This memo sets out a search for the pressure giving Zn3GaNi3Sb (Amm2) a lattice parameter c of 9.122 Å within 0.020 Å, using PBEsol calculations in VASP. For this study, calculations are possible at 0, 4, 8 and 12 GPa and at no other setting.

A first calculation at 8 GPa yields 9.194 Å.

It is known that pressure usually shortens the lattice parameters. As the present value is too high, the next run uses 12 GPa, which returns 9.112 Å.

This is within tolerance of the target, so the search ends after two runs.